For Sn2TeS (single layer), the biaxial strain in its plane is varied until the calculated minimum direct gap equals 1.149 eV within 0.010 eV. All runs use LAK in VASP. Calculations are available only at the settings 0, +1, +2 and +4 %.

At 0 %, the first calculation yields 0.959 eV. The result of the first run, made at an end of the range, is too low. Only settings on one side are left, and +2 % comes next, giving 1.058 eV.

A straight line through the last two runs reaches the target at about +3.8 %. The nearest available setting is +4 %, which gives 1.149 eV. That result is within the tolerance, and the search is complete after three runs.